Which of 11 crystals that contain platinum has a maximum instantaneous d-shell moment of 3.823 μB, within 0.050 μB? The maximum instantaneous d-shell moment is calculated for one candidate at a time with PBEsol+DMFT in w2dynamics 1.1.5 on the bands of Quantum ESPRESSO 7.5. Before these calculations, the crystal structures had been relaxed with r2SCAN. The calculations assume a paramagnet at 600 K.

Earlier calculations give the maximum lasting d-shell moment of each candidate:

| candidate | structure | max. lasting moment of a d shell (μB) |
|---|---|---|
| Ni3PtSi8 | Pm-3m | 0.00 |
| VPt2 | Immm | 0.30 |
| Zn2PdPtO4 | R-3m | 0.07 |
| NbPt | CsCl type | 0.28 |
| Al7Co4NiPt2 | Pm | 0.38 |
| MnCoPtGe | F-43m | 3.73 |
| Pt2Mo | Immm | 0.13 |
| Al2Ni5Pt | I4/mmm | 0.18 |
| Al4Ni3Pt | Cmmm | 0.05 |
| ScInPdPt | F-43m | 0.00 |
| PdPt3Te3Se5 | R3 | 0.04 |

Earlier results for crystals that contain platinum show that those with a larger maximum lasting d-shell moment mostly have a larger maximum instantaneous d-shell moment. This guides the choice among the candidates.

First comes Ni3PtSi8, whose maximum instantaneous d-shell moment is 0.971 μB.

To raise the result, we choose MnCoPtGe, whose maximum lasting d-shell moment of 3.73 μB is larger. The calculation gives 3.852 μB.

Its value matches the target of 3.823 μB within the tolerance, so this is the crystal the search looked for.